Calculations with r2SCAN, carried out in VASP 6.6.1, are used to find the thickness of a hydrogen-capped film with (10-11) faces that brings the minimum direct gap of C (R-3) to 4.63 eV, within 0.01 eV. Calculations are available only at the following settings: 3.9, 7.1, 10.2 and 13.4 Å.

The first run, at 13.4 Å, gives 4.57 eV. Too low a value at the very first setting, which lies at one end of the range, leaves settings on one side only. Of these, 10.2 Å is tried next and gives 4.63 eV. That result meets the target of 4.63 eV within the tolerance, so no further runs are needed.